## Locating the pressure at which Sr3HfTi2O9 (P4/mmm) attains a prescribed lattice parameter a

The question here is at which pressure the lattice parameter a of Sr3HfTi2O9 (P4/mmm) reaches 3.9466 Å, within 0.0030 Å, and calculations with PBEsol in VASP 6.6.1 are used to answer it. Only the settings 0, 2.5, 5 and 7.5 GPa are open to calculation, which means that the value in question has to be located within this fixed set.

We begin at 0 GPa, where the calculation gives 3.9808 Å. It is known that pressure usually shortens the lattice parameters. With the current value too high, this fixes the side on which the search must continue, and the run with 5 GPa returned 3.9459 Å.

This lies within the tolerance, and the search ends here. If one interpolates between the runs, the value of exactly 3.9466 Å corresponds to about 4.90 GPa.